You wanted to know at which biaxial strain in the (0001) plane ZnS (wurtzite) has a mean nearest-neighbour distance of 2.366 Å, to within 0.001 Å. I ran PBE in VASP 6.6.1 at several settings to find out. For the setting itself, the options are limited to -2.4, -1.2, 0, +1.2 and +2.4 %.

I started at +2.4 %, which gave 2.369 Å. With the current value too high, and given that stretching a crystal usually moves its atoms apart, the sensible next step was +1.2 %. It produced 2.366 Å. This lands close enough to the target of 2.366 Å, and the search ended after two runs.